**Selecting a crystal by density from crystals that contain copper**

Which of 12 crystals that contain copper comes to a density of 7.0 g/cm³, within 0.3 g/cm³? Calculations with LDA in VASP, made one candidate at a time, answer this. The candidates and their known mean atomic masses are as follows.

| candidate | structure | mean atomic mass (u) |
|---|---|---|
| AlCuPt2 | P4/mmm | 120.17 |
| Al8CuPtRu6 | Pmmm | 67.56 |
| CuPdSeO | R3m | 66.23 |
| RbCuF3 | cubic perovskite | 41.20 |
| Al3CoCu | P3m1 | 40.69 |
| AlCoCuIr | P3m1 | 85.42 |
| AlCu | P3m1 | 45.26 |
| Al8Cu3Rh | C2 | 42.45 |
| TiCu | Pmma | 55.71 |
| Mg3Cu3P4 | P-43m | 38.74 |
| GaInCu2O4 | P2/m | 46.95 |
| NiCu3As2 | P-4m2 | 66.53 |

For crystals that contain copper, earlier results indicate that the density is mostly higher where the mean atomic mass is higher. I chose the candidates accordingly. I began with AlCoCuIr, which gave 11.6 g/cm³. As the result was above the target, the next candidate needed a lower mean atomic mass. GaInCu2O4, with 46.95 u, gave 6.5 g/cm³. From the last two results, a linear estimate pointed to a mean atomic mass of about 50.72 u. Among the remaining candidates, TiCu was closest, with 55.71 u, and its result was 7.0 g/cm³. With this result inside the tolerance, this crystal is the one sought, found after three runs.